Sn2SeS3 (P3m1): finding the biaxial strain in the (0001) plane that gives a chosen strain normal to the plane

The question is which biaxial strain in the (0001) plane gives Sn2SeS3 (P3m1) a strain normal to the plane of -1.3 %, to within 0.2 %. I answered it with PET-OMat-S+D3(BJ) calculations in UPET 0.3.1. Runs are only available at -2, -1, +1 and +2 %.

At +2 % the result is -2.3 %. The value is too low, and since a crystal that is stretched in a plane usually gets thinner across it, the next run uses +1 %. It gives -1.4 %. That meets the target of -1.3 % within the tolerance, so no further runs are needed.